## Locating the pressure at which GaSe (R3m) reaches a set density

Question: at which pressure does the density of GaSe (R3m) reach 5.64 g/cm³, within 0.03 g/cm³? We answer it with calculations using vdW-DF3-opt1 in Quantum ESPRESSO. The available settings are 0, 1.5, 3 and 4.5 GPa. There are no runs at any other setting.

Starting point: 1.5 GPa, which gives 5.31 g/cm³. The value so far is too low. Since pressure raises the density, the next setting to try is 4.5 GPa, on the side that this points to. It gives 5.63 g/cm³. Inside the tolerance. The search finishes after two runs.